**Searching crystals that contain sulfur for a chosen maximum zone-centre phonon frequency without LO shift**

Which of 9 crystals that contain sulfur had a maximum zone-centre phonon frequency without LO shift of 314.2 cm⁻¹, within 10.0 cm⁻¹? The maximum zone-centre phonon frequency without LO shift was calculated for one candidate at a time with MACE-MPA-0 in MACE.

The mean nearest-neighbour distance of the candidates had been calculated before, and the values appear in the table below.

| candidate | mean nearest-neighbour distance (Å) |
|---|---|
| ZrMoCS (P-6m2) | 2.3036 |
| Zn2HgSe2S (Imm2) | 2.4759 |
| Al2CS (R3m) | 2.0360 |
| Sn3PbS4 (R-3m) | 2.9365 |
| Ga2S3 (R-3c) | 2.4144 |
| KNbSO2 (P4mm) | 2.2313 |
| NbVS4 (Cmmm) | 2.3573 |
| LiGdSO (P4/nmm) | 2.3451 |
| Mg2Cd2SO3 (P4/mmm) | 2.2583 |

For crystals that contain sulfur, earlier results suggested that a larger mean nearest-neighbour distance usually meant a lower maximum zone-centre phonon frequency without LO shift, so the search followed that lead.

The first candidate was KNbSO2, with a maximum zone-centre phonon frequency without LO shift of 474.3 cm⁻¹.

That was too high, so the next candidate had a larger mean nearest-neighbour distance: Zn2HgSe2S, with 2.4759 Å. It gave 255.9 cm⁻¹.

According to a linear estimate, the target corresponded to a mean nearest-neighbour distance of about 2.4106 Å. The best match left was Ga2S3, at 2.4144 Å, giving 324.9 cm⁻¹.

The search ended without a match. Judging by the results so far and the rule that had guided the search, the crystal we wanted should have had a mean nearest-neighbour distance between 2.4144 Å and 2.4759 Å, yet none of the untried candidates fell in that range. The closest result, after three runs, was that of Ga2S3, at 324.9 cm⁻¹.